# Determination of the strain along [100] under uniaxial stress that gives Al3In3Ni4 (P2/m) a prescribed transverse strain

For Al3In3Ni4 (P2/m), the strain along [100] under uniaxial stress is sought at which the transverse strain equals 0.335 %, within 0.060 %. Calculations with PBE, carried out in GPAW, provide the answer. The available settings are restricted to -2.4, -1.2, +1.2 and +2.4 %, and no intermediate values can be computed.

At +1.2 %, the starting point, the result is −0.303 %. At this stage the result is too low. It is known that a crystal that is stretched in one direction usually shrinks across it, and the search therefore moves to −2.4 %, where the value is 0.689 %. A linear estimate from the last two results places the target near −1.1 %. The run is therefore made at −1.2 %, the closest setting available, and yields 0.332 %. It agrees with the target of 0.335 % within the tolerance, which concludes the search.

For reference, every run is collected below in the order of execution.

\begin{tabular}{lr}
\hline
strain (\%) & transverse strain (\%) \\
\hline
1.2 & -0.303 \\
-2.4 & 0.689 \\
-1.2 & 0.332 \\
\hline
\end{tabular}